# Picking one of the crystals of space group I4/mmm by its longitudinal speed of sound

We want to find, among 12 crystals of space group I4/mmm, one with a longitudinal speed of sound of 5.74 km/s, give or take 0.09 km/s. I calculate the longitudinal speed of sound with PBEsol in VASP for one candidate after the other.

Earlier calculations give the mean nearest-neighbour distance for every candidate, as follows:

\begin{tabular}{lr}
\hline
candidate & mean nearest-neighbour distance (Å) \\
\hline
AgAuSn & 2.77 \\
Sn4PbS5 & 2.84 \\
HfTa2C3 & 2.23 \\
Sr2WO4 & 2.12 \\
SrFe2P2 & 2.37 \\
Li2NiH4 & 1.68 \\
Ca4Bi2O & 2.69 \\
BaCu2Se2 & 2.65 \\
InNi3 & 2.58 \\
SrCo2Si2 & 2.43 \\
Ta2Mo3 & 2.73 \\
TaW2 & 2.74 \\
\hline
\end{tabular}

Among crystals of space group I4/mmm, a larger mean nearest-neighbour distance has mostly gone with a lower longitudinal speed of sound in earlier results. That helped decide which candidate to try. The first candidate was HfTa2C3, with a longitudinal speed of sound of 6.60 km/s. Since the result is above the target, I moved to a larger mean nearest-neighbour distance and took InNi3 (2.58 Å), which gave 5.13 km/s. From the two latest results, a straight line suggests a mean nearest-neighbour distance of roughly 2.43 Å. Among the remaining candidates, SrCo2Si2 is closest with 2.43 Å. Its result was 5.74 km/s. That matches the target of 5.74 km/s within the tolerance, so this is the crystal I was looking for. It took three runs to find it.